## Screening crystals of three elements for a given bulk modulus

This section looks for a bulk modulus of 81 GPa, within 3 GPa, among 13 crystals of three elements. We compute the bulk modulus of each candidate separately, with PBEsol+D3 in SIESTA. The table below gives the volume per atom of every candidate. These values come from earlier calculations.

```
candidate,structure,volume per atom (Å³)
Mg4SeO3,Pm-3m,12.54
LiZnAs,half-Heusler,16.46
GaIn3Te4,P3m1,33.03
MgZnSe2,R3m,24.09
GaAlSb2,P3m1,28.90
Mg4TeS3,P3m1,24.79
InAlN2,P-4m2,12.77
Al4Se3S,P3m1,23.54
Zn4TeSe3,P-43m,23.60
GaTlSe2,I4/mcm,25.12
CdZnS2,P3m1,21.71
Mg3H4O5,P-3m1,7.92
Ga3BAs4,P-43m,20.12
```

Earlier work on crystals of three elements shows a trend. A larger volume per atom mostly comes with a lower bulk modulus. The next candidate is chosen with this in mind. First comes GaIn3Te4. Its result is 23 GPa. The result is too low. We turn to a smaller volume per atom and choose Ga3BAs4 (20.12 Å³). It yields 82 GPa. This crystal meets the target of 81 GPa. No more candidates need testing.